Strain along [001] under uniaxial stress and the volume per atom of Cs2MnS2 (Ibam)

Calculations with PET-OMat-S+D3(BJ) in UPET 0.3.1 were run to find the strain along [001] under uniaxial stress that brings the volume per atom of Cs2MnS2 (Ibam) to 32.17 Å³, within 0.03 Å³. For this search, the permitted settings are -1.5, -0.75, 0, +0.75 and +1.5 % and no others.

A first run at +1.5 % results in 32.57 Å³.

Because stretching a crystal usually gives it more volume, a value that is too high calls for a move toward 0 %. The run there gives 32.32 Å³.

From a linear estimate through the last two runs, the target lies at about −0.90 %. The closest setting, −0.75 %, gives 32.19 Å³.

This lies within the tolerance, and the search ends here.